Finding the share of Si replaced by Ge that gives PtSi (Pnma) a chosen mean nearest-neighbour distance

The aim is to find the share of Si replaced by Ge at which PtSi (Pnma) has a mean nearest-neighbour distance of 2.441 Å, to within 0.002 Å. Each trial setting is calculated with MACE-MPA-0 using MACE 0.3.16. Runs are available at 0, 25, 50, 75 and 100 % and at no other settings.

A first calculation at 50 % returns 2.446 Å.

That is above the target. To learn which way to go we need a second point, and at 75 % the result is 2.485 Å.

The last step went the wrong way, so the next run is at 0 %, on the other side. It gives 2.428 Å.

Drawing a straight line through the last two points puts the target near 17 %. We run the closest available setting, 25 %, and obtain 2.440 Å.

The result is close enough to the target of 2.441 Å, and no further runs are needed.